The question addressed here is at which biaxial strain in the (111) plane the density of ZnCu (CsCl type) comes to 8.63 g/cm³, allowing a deviation of 0.02 g/cm³. Calculations with PBEsol, run in SIESTA, are used to answer it. Calculations in this data set can be run only at -1, 0, +1 and +2 %, and no intermediate settings are available.

The first run, at 0 %, gives 8.76 g/cm³.

The result up to here was too high. Given that stretching a crystal usually lowers its density, the appropriate next setting was +1 %, and it gave 8.63 g/cm³. The target is reached at +1 %, with 8.63 g/cm³. This took two runs in all.